### Searching among films that contain sodium for a particular ionisation energy

My aim was a crystal with an ionisation energy of 5.80 eV, within 0.10 eV, chosen from 9 films that contain sodium. I calculated each candidate's ionisation energy in turn with r2SCAN in GPAW. I used crystal structures that had already been relaxed with PBEsol. For each candidate, the band gap is known from earlier calculations. Here are the values.

| candidate | crystal structure | film | band gap (eV) |
|---|---|---|---|
| NaLiGa2Te4(100) | I-4 | 6.8 Å | 1.6 |
| K2NaF3(110) | – | 11 Å, Na at the surface | 5.5 |
| NaBH4(001) | P4_2/nmc | 14.5 Å | 6.6 |
| Na3YCl6(11-20) | R-3 | 14.1 Å | 5.1 |
| NaInI2(010) | – | 12 Å, Na at the surface | 1.6 |
| NaH(001) | rock salt | 7.2 Å | 3.7 |
| NaI(110) | rock salt | 11.3 Å | 3.9 |
| KNaH2(001) | – | 11 Å, Na at the surface | 3.4 |
| Na3Li2Zn5Sb5(100) | – | 11 Å, Li at the surface | 0.4 |

For films that contain sodium, earlier results show a clear tendency: a larger band gap mostly comes with a higher ionisation energy. I let this guide the choice.

1. The first candidate is K2NaF3(110), and its ionisation energy comes out as 6.63 eV.
2. The result is above the target, so I picked NaI(110), whose band gap is smaller at 3.9 eV. It gives 5.80 eV.

With this, the search is over: this crystal is the one I was after.